# Matching a target in-plane stress in ReW2MoS8 (P-6m2) through the biaxial strain in the (0001) plane

Here the goal is an in-plane stress of -3.60 GPa for ReW2MoS8 (P-6m2), within 0.50 GPa, and the setting to vary is biaxial strain in the (0001) plane. All runs use PBE+D3(BJ) in GPAW 26.7.0. Runs were only possible at -2, -1, +1 and +2 %, so the answer is limited to those points.

A first run at -1 % yields -2.13 GPa.

Given that more stretching needs more tensile stress and that the result is too high, -2 % is next. That run returned -4.70 GPa. The search ends without a match. Results for -2 % and -1 % bracket -3.60 GPa, yet both miss the tolerance. Of the two, -2 % is closer (-4.70 GPa). A linear estimate puts the target at about -1.6 %.